### Search over strain along [1-100] under uniaxial stress for a target band gap in SiO2 (P6_422)

We search for the strain along [1-100] under uniaxial stress at which the band gap of SiO2 (P6_422) reaches 9.703 eV within 0.010 eV, computing each run with GLLB-SC in GPAW 26.7.0. We first relax all structures with r2SCAN and then run the calculations on them. We restrict the calculations to the settings 0, +1.5, +3 and +4.5 %, since the setup admits no others.

At +1.5 %, the first calculation yields 9.776 eV. This is too high, and one run does not show which way to go, so we make a second run at 0 %. It gives 9.826 eV. The last two runs define a line that meets the target at roughly +3.7 %. We take the nearest setting, +3 %, and get 9.709 eV. That meets the tolerance, so no further run is needed.

The table below lists all runs described above, in the order in which we make them.

```
strain (%)  band gap (eV)
1.5                 9.776
0                   9.826
3                   9.709
```